Among 10 crystals of four elements, a crystal with a band gap of 4.6 eV, to within 0.2 eV, was sought. Candidates were calculated one after another with LDA, using VASP. Previously calculated values of the mean nearest-neighbour distance for the candidates were as follows.

| candidate | mean nearest-neighbour distance (Å) |
|---|---|
| GaIn5As2P4 (Pm) | 2.481 |
| BaMgVO4 (I4mm) | 2.010 |
| Sr2TiSnO6 (Amm2) | 2.079 |
| TiPdPt2Si4 (Pm) | 2.442 |
| Sc2GaPO7 (Cm) | 1.719 |
| Mg3Ag4Pt4Pb (Pmm2) | 2.735 |
| ZrReTe2S2 (P-6m2) | 2.618 |
| Ga2Cu2Se3S (C2) | 2.296 |
| Cs2CdSe2O6 (R-3m) | 2.013 |
| TaMoSe2S2 (P-6m2) | 2.477 |

Earlier work on crystals of four elements had shown a general tendency for a larger mean nearest-neighbour distance to accompany a smaller band gap, and the search followed this tendency.

The search began with Sr2TiSnO6, which gave a band gap of 2.2 eV. To raise the result, a candidate with a smaller mean nearest-neighbour distance was selected, namely BaMgVO4 (2.010 Å). It gave 0.0 eV. For BaMgVO4, the result moved in the wrong direction, so the mean nearest-neighbour distance alone did not determine the outcome. To raise the result, a candidate with a smaller mean nearest-neighbour distance was selected, namely Sc2GaPO7 (1.719 Å). It gave 4.5 eV. This result identified the crystal that had been sought, after three runs.